Which biaxial strain in the (100) plane gives VP2O7 (P2_1) a strain normal to the plane of −0.6 %, within 0.1 %? This is determined with PBE in the unnamed code. Calculations can be run at -2.4, -1.2, +1.2 and +2.4 % only.

Starting at −2.4 % gives 1.0 %. The value so far is too high. Since a crystal that is stretched in a plane usually gets thinner across it, the next run uses −1.2 %, which gives 0.5 %. A linear estimate through the last two results gives about +1.4 %. Nearest available is +1.2 %: −0.6 %. The result is within the tolerance, and the search stops.